At which biaxial strain in the (0001) plane does the band gap of Li8HfO6 (R-3) reach 8.758 eV, within 0.010 eV? We answer this with GLLB-SC calculations in GPAW 26.7.0. The crystal structures used here come from an earlier relaxation with PBE. The setting must come from the list -1, 0, +1 and +2 %, as these are the only values at which a run is possible.

The search opens with a run at 0 %. It yields 8.836 eV. Too high a value and only one run leave the direction open. A second calculation at -1 % returns 8.899 eV. From a linear estimate through the last two points, the target lies at about +1.2 %. At +1 %, the closest available setting, the calculation gives 8.765 eV. The value falls within the tolerance, which concludes the search.